Using HSE06 in VASP, we search for the strain along [110] under uniaxial stress at which the mean nearest-neighbour distance of FeSi (P2_13) equals 2.235 Å to within 0.001 Å. The calculations, however, can be carried out only at -1.5, 0, +1.5 and +3 %, so any answer has to come from among these settings.

We begin at +3 %, where the calculation yields 2.251 Å. We know that stretching a crystal usually moves its atoms apart. With the current value too high, this points us toward +1.5 %, and the run there gives 2.245 Å.

The straight line through the two most recent runs crosses the target at about -1.0 %. Taking the closest available setting, -1.5 %, we find 2.235 Å. Since this is within the tolerance of the target, the search ends at this point.

For reference, the runs discussed above are gathered in the following table in the order in which they were made.

<table>
<tr><th>strain (%)</th><th>mean nearest-neighbour distance (Å)</th></tr>
<tr><td>3</td><td>2.251</td></tr>
<tr><td>1.5</td><td>2.245</td></tr>
<tr><td>-1.5</td><td>2.235</td></tr>
</table>